**Identifying a crystal with a specified Debye temperature among crystals that contain carbon**

Among 13 crystals that contain carbon, one with a Debye temperature of 592.6 K within 30.0 K is sought. Each candidate is calculated separately using LDA in VASP 6.6.1.

Earlier calculations provide the mean nearest-neighbour distance for all candidates, as listed below.

```
candidate     structure  mean nearest-neighbour distance (Å)
WC              WC type                               2.1848
SiSn3C4           P-43m                               2.0072
SnC         zinc blende                               2.1654
Hf2CN            P4/mmm                               2.2593
ZrC           rock salt                               2.3241
Si2Pb3C           I-4m2                               2.4972
Cd2C       antifluorite                               2.4816
Si7PbC8            P3m1                               1.8893
SiC            wurtzite                               1.8760
TaC           rock salt                               2.2125
SiC         zinc blende                               1.8792
HfSiC2             P3m1                               1.9346
Mg6SiTe2C         Fm-3m                               2.4243
```

For crystals that contain carbon, earlier results indicate that the Debye temperature is mostly lower when the mean nearest-neighbour distance is larger. This rule guided the next choice.

For the first candidate, Si2Pb3C, the result is 211.8 K. Since the value is too low, the next candidate should have a smaller mean nearest-neighbour distance. TaC (2.2125 Å) is chosen and gives 595.0 K. This is the crystal being searched for, and the search ends after two runs.